Calculations with PBEsol in VASP are carried out at several values of the biaxial strain in the (0001) plane until the band gap of Mg3TeSe2 (P3m1) lies within 0.007 eV of 1.639 eV. Only the settings -1.5, -0.75, 0, +0.75 and +1.5 % may be used for the runs.

The search begins at 0 %, which gives 1.581 eV. This is too low, and a single run cannot show which way to move, so a second run is made at +0.75 %. It gives 1.615 eV.

Drawing a straight line through the two latest results gives roughly +1.28 %. The run is made at +1.5 %, the nearest available, and returns 1.643 eV. That result lies within the tolerance, and the search is complete.